Which of 11 crystals that contain oxygen has a bulk modulus of 284.66 GPa, within 8.00 GPa? To find out, we calculate the bulk modulus with PET-OMAD-S in UPET 0.3.1 for one candidate after another.

The table below lists the volume per atom of each candidate, taken from earlier calculations.

| candidate | structure | volume per atom (Å³) |
|---|---|---|
| YAuO2 | P6_3/mmc | 16.14 |
| OsO2 | rutile | 10.51 |
| Ca2CuO3 | Immm | 12.22 |
| V2O5 | Pmmn | 12.84 |
| NaScO2 | R-3m | 11.61 |
| SO2 | P4_32_12 | 20.93 |
| Bi2SO2 | P-3m1 | 18.14 |
| ZrSnO3 | cubic perovskite | 14.04 |
| V4AgBiO12 | P-1 | 14.87 |
| LiW2O6 | Fm-3m | 12.51 |
| Zn4Se3O | P-43m | 19.26 |

Earlier results for crystals that contain oxygen show that those with a larger volume per atom mostly have a lower bulk modulus. This guides the choice of the next candidate.

First we calculate V2O5, which gives 48.81 GPa. The value lies below the target. The next candidate, OsO2, has a smaller volume per atom of 10.51 Å³ and yields 289.13 GPa. That matches the target of 284.66 GPa, so this crystal is the one sought.